Task: find which of 12 crystals of space group P4/mmm has a transverse speed of sound of 2.58 km/s, within 0.06 km/s. The transverse speed of sound is calculated for one candidate at a time, with PBEsol in the unnamed code. For every candidate, the mean atomic mass is known in advance. It is given below.

| candidate | mean atomic mass (u) |
|---|---|
| TiInN2 | 48 |
| Al6Cu3PtRu2 | 62 |
| Al4GaIr5 | 114 |
| Al3Cu | 36 |
| InNi2Cu | 74 |
| ZrHfN2 | 74 |
| Ta5W4Mo | 174 |
| Sr2Ti2O5 | 39 |
| TiSF2 | 29 |
| NbAl3Ni2 | 49 |
| TiAl2Rh | 51 |
| Ca6SiGeO2 | 37 |

Earlier results for crystals of space group P4/mmm show that a higher mean atomic mass mostly goes with a lower transverse speed of sound. This guides the choice. ZrHfN2 is calculated first and gives 3.93 km/s. Too high. Next is a crystal with a higher mean atomic mass: Ta5W4Mo, at 174 u. It gives 2.16 km/s. The value falls short. A crystal with a lower mean atomic mass should help. Al4GaIr5, at 114 u, gives 2.60 km/s. This is the crystal that was looked for. The search ends after three runs.